Which biaxial strain in the (0001) plane brings the minimum direct gap of ScInN2 (P3m1) to 1.25 eV, within 0.03 eV? Calculations with PBEsol, carried out in Quantum ESPRESSO 7.5, settle this. Calculations can be run only at the settings 0, +1.2, +2.4 and +3.6 %.

We begin at 0 %. The result is 1.44 eV. With the first run at the edge of the range and its value too high, one side of the range is closed. The next run is at +2.4 %. Its value is 1.27 eV. This value is close enough to the target of 1.25 eV. No further run is needed.